**Which of the films with (100) faces meets a target surface energy**

The task is to find which of 9 films with (100) faces has a surface energy of 0.270 J/m², to within 0.050 J/m². Calculations with PET-OMAD-S in UPET 0.3.1 give the surface energy of one candidate at a time. Previous calculations fix the mean nearest-neighbour distance of every candidate. The table below gathers these results.

| candidate | crystal structure | film | mean nearest-neighbour distance (Å) |
|---|---|---|---|
| CuBiTeO(100) | P4/nmm | 4.0 Å | 2.265 |
| Cu3Se2(100) | P-42_1m | 12.5 Å | 2.350 |
| Sn3TeSe2(100) | Immm | 4.4 Å | 2.775 |
| Al2Ga3Sb4As(100) | Imm2 | 8.6 Å | 2.588 |
| ZnGeN2(100) | Pna2_1 | 8.3 Å | 1.835 |
| W2MoSi4Ge2(100) | Fmm2 | 9.2 Å | 2.551 |
| Cu3Sn(100) | Pmmn | 6.4 Å | 2.585 |
| HfPtGe2(100) | Pmn2_1 | 7.6 Å | 2.579 |
| Ta2NbC3(100) | C2/m | 20.0 Å | 2.178 |

Earlier results indicate that, within films with (100) faces, the surface energy is mostly lower where the mean nearest-neighbour distance is larger. This trend guides the selection.

A calculation for Cu3Se2(100), the first candidate, yields 1.146 J/m². Too high, so we pick a crystal with a larger mean nearest-neighbour distance. The choice is Sn3TeSe2(100), at 2.775 Å, which gives 0.236 J/m². This meets the target of 0.270 J/m², so this crystal is the one sought.